Question: at what biaxial strain in the (11-20) plane does the density of ZrSi4GeN8 (R3m) reach 4.79 g/cm³, within 0.01 g/cm³? I answered this with SevenNet-l3i5+D3(BJ) calculations in SevenNet. The setting can only take the values -1, 0, +1 and +2 %.

At 0 % the result is 4.85 g/cm³.

Current result: too high. Stretching a crystal usually lowers its density, so the correction points one way, and +1 % is the next run. It gives 4.79 g/cm³.

That is close enough to 4.79 g/cm³ to be within the tolerance, so no further runs are needed.